Finding a chosen band gap among crystals that contain aluminium

Which of 9 crystals that contain aluminium has a band gap of 2.71 eV, within 0.10 eV? The band gap is calculated for one candidate at a time. The calculations use PBEsol+D3 in GPAW. The geometries were not relaxed in this step. They had been relaxed with r2SCAN before.

The table below shows the known mean atomic mass of each candidate.

| candidate | mean atomic mass (u) |
|---|---|
| Al2InSi3C3N3 (P31m) | 27.6 |
| Al3GaSb3P (Pm) | 68.4 |
| Al3SbPN (Cm) | 41.3 |
| AlGa3As3N (Pmm2) | 59.4 |
| KAlSnO4 (P31c) | 35.5 |
| AlGa2Sb3 (Cm) | 88.6 |
| Al2CdS4 (I-4) | 42.1 |
| AlCu2Sn3 (Fmm2) | 85.0 |
| AlGaIn2BSb5 (C2) | 94.6 |

Earlier results cover crystals that contain aluminium. In them, the band gap is mostly smaller where the mean atomic mass is higher. This helps decide which candidate to try. The first calculation is for AlGa2Sb3. It gives a band gap of 0.22 eV. The value falls short. So the search moves to a lower mean atomic mass. Next is Al3SbPN, with 41.3 u. It yields 0.00 eV. Al3SbPN shows the limits of the guide. Its result is further from the target. The mean atomic mass does not explain everything. The search goes on. We need a higher value, so we choose Al2InSi3C3N3 with its lower mean atomic mass of 27.6 u. It gives 2.91 eV. The last two results define a straight line. That line meets the target at a mean atomic mass near 28.5 u. So KAlSnO4 is next, at 35.5 u. It yields 2.73 eV. This crystal meets the target of 2.71 eV. The search is complete.